**Finding the share of Al replaced by Ga at which Al4C3 (R-3m) reaches a target onset of strong absorption**

Calculations with HLE16 in VASP 6.6.1 were used to determine the share of Al replaced by Ga at which Al4C3 (R-3m) attains an onset of strong absorption of 3.21 eV, within 0.10 eV. The crystal structures used here had previously been relaxed with r2SCAN. Within this study, runs can be made at 0, 25, 62.5, 87.5 and 100 % and at no other setting.

Starting from 87.5 %, we obtain 2.62 eV. The value falls short of the target, and with a single run the direction is unknown. At 25 %, a second calculation gives 3.56 eV.

Linear estimation from the last two results places the target near 48 %, so we ran 62.5 %, which yields 2.89 eV. Linear interpolation between the results for the adjacent settings 25 % and 62.5 % reaches the target of 3.21 eV at about 45 %, but no available setting lies there. Both results fall outside the tolerance, and the closer one, 2.89 eV, belongs to 62.5 %.